Which of the crystals that contain silver has the wanted minimum direct gap

The goal is to find which of 13 crystals that contain silver has a minimum direct gap of 0.5 eV, within 0.1 eV. The minimum direct gap is calculated with r2SCAN in VASP 6.6.1, one candidate at a time. A relaxation with PBEsol was done first. The calculations here use the resulting structures.

The mean atomic mass is already known for every candidate. It is listed in the table below.

```
candidate         mean atomic mass (u)
Ta2CuAgO6 (R32)                   62.9
Ag2O (Pn-3m)                      77.2
Cu7AgO4 (P2/m)                    51.4
Mn3CrAgO8 (C2/m)                  34.8
NaAgCl2 (P4/mmm)                  50.4
AgInTe2 (I-42d)                  119.5
Cu3AgO2 (R-3m)                    55.1
AlGaAg2O4 (Pc)                    47.1
AgIO4 (I-42m)                     49.8
LiAgSe3C (Cc)                     60.6
CuAgS (Cmcm)                      67.8
AgBiO2 (P4mm)                     87.2
LiAl4Ag3O8 (C2)                   35.4
```

Among crystals that contain silver, a higher mean atomic mass mostly goes with a smaller minimum direct gap. This is known from earlier results. It helps us choose the next candidate.

I started with Mn3CrAgO8. The calculation gives 0.8 eV. Since the value is too high, the search moves to a higher mean atomic mass. The next candidate is AlGaAg2O4, with 47.1 u. It gives 1.1 eV. With AlGaAg2O4, the search moved in the wrong direction. This goes against the rule of thumb. Other things besides the mean atomic mass must matter. The next step follows. Since the value is too high, the search moves to a higher mean atomic mass. The next candidate is Ta2CuAgO6, with 62.9 u. It gives 0.9 eV. From the last two results, a straight line points to a mean atomic mass near 94.5 u. Among those left, AgBiO2 has the closest value, 87.2 u. The calculation gives 0.8 eV. This result is too high. So the next candidate should have a higher mean atomic mass. I chose AgInTe2, with a mean atomic mass of 119.5 u. It gives 0.6 eV. The target of 0.5 eV is met within the tolerance. The search over crystals took five runs.